Which of 8 crystals of space group Pmm2 has a minimum direct gap of 0.328 eV, within 0.010 eV? The minimum direct gap is calculated with AM05 in SIESTA 5.4.2, one candidate at a time. For each candidate, the volume per atom is known from earlier work. The table collects these results.

```
candidate,volume per atom (Å³)
Al4As3P,22.503
GaIn3AsP3,25.235
Cd4Te3Se,32.663
Pb2SeS,27.808
AlInSbP,27.472
YAgTeS,24.853
AlInSbAs,29.007
Ga4As3P,22.426
```

The choice follows a trend seen in earlier results for crystals of space group Pmm2. Those with a larger volume per atom mostly have a smaller minimum direct gap. We start with AlInSbAs. The calculated minimum direct gap is 0.234 eV. The value falls short of the target. A smaller volume per atom is called for. Pb2SeS has 27.808 Å³ and gives 0.329 eV. This meets the target of 0.328 eV, so the search ends here.